A search among crystals with the Heusler structure for a chosen minimum optical phonon frequency

My question here is which of 11 crystals with the Heusler structure reaches a minimum optical phonon frequency of 83.37 cm⁻¹, with a tolerance of 4.00 cm⁻¹. I answered it by calculating candidates one after another with PET-OMAD-S in UPET. For each candidate I already have the bulk modulus from previous calculations, which the following table lists.

| candidate | bulk modulus (GPa) |
|---|---|
| HfAlCu2 | 133 |
| LiCu2Si | 108 |
| NbWMo2 | 244 |
| TiInAg2 | 109 |
| LiAl2Ir | 131 |
| HfInAg2 | 113 |
| LiGa2Ir | 128 |
| MgAlAg2 | 85 |
| LuNi2Sn | 126 |
| Cd2AgAu | 100 |
| LiIn2Ir | 110 |

For crystals with the Heusler structure, previous results indicate that the minimum optical phonon frequency is mostly higher when the bulk modulus is higher. This tells me which candidate to take next.

I began with LiIn2Ir, for which the minimum optical phonon frequency comes out as 125.33 cm⁻¹. As the value is too high, I went on to MgAlAg2, whose bulk modulus of 85 GPa is lower. The calculation gives 86.85 cm⁻¹. With this, I have found the crystal sought. The search took two runs.